**Finding the pressure that gives SrTi2PbO6 (P4mm) a chosen lattice parameter c**

Here the task is to find the pressure that brings the lattice parameter c of SrTi2PbO6 (P4mm) to 3.9383 Å, with a tolerance of 0.0100 Å. The runs are done with PBE in GPAW 26.7.0. I can only run the calculation at 0, 2.5, 5 and 7.5 GPa, so I will restrict the search to these settings.

To start, I take 0 GPa and get 4.2230 Å. I have a value that is too high. Because pressure usually shortens the lattice parameters, the next setting to try is 5 GPa, and it yields 3.9823 Å. The last step went the right way but not far enough, so I go on to 7.5 GPa. This gives 3.9407 Å. That is within the tolerance, so I stop here.